For ScVAs2 (R-3m), we look for the biaxial strain in the (0001) plane at which the volume per atom equals 17.553 Å³ to within 0.030 Å³. Each run uses PBEsol in VASP 6.6.1. The available runs cover -1.6, -0.8, 0, +0.8 and +1.6 % and no other settings.

The search begins at -1.6 %, which gives 17.429 Å³.

The value so far is too low. Since stretching a crystal usually gives it more volume, the next run moves to -0.8 %. It gives 17.573 Å³.

The result is close enough to 17.553 Å³, and no further runs are needed.

Exactly 17.553 Å³ would occur at about -0.911 %, interpolated between the runs.